At which strain along [110] under uniaxial stress does the volume per atom of Al2CoNi2Ge (P4mm) reach 12.122 Å³, within 0.010 Å³? This is determined by calculations with PBE in VASP. No settings other than -2.4, -1.2, 0, +1.2 and +2.4 % were considered in the calculations.

The search is started at +1.2 %, where 12.265 Å³ is obtained. The next run used 0 %, which gave 12.214 Å³. This setting was chosen on the side indicated by physics, since stretching a crystal usually gives it more volume and the preceding value was too high. The last two runs, joined by a straight line, place the target at about −2.2 %. At −2.4 %, the nearest setting available, 12.126 Å³ is obtained. The deviation from the target is within the tolerance. The search was therefore closed.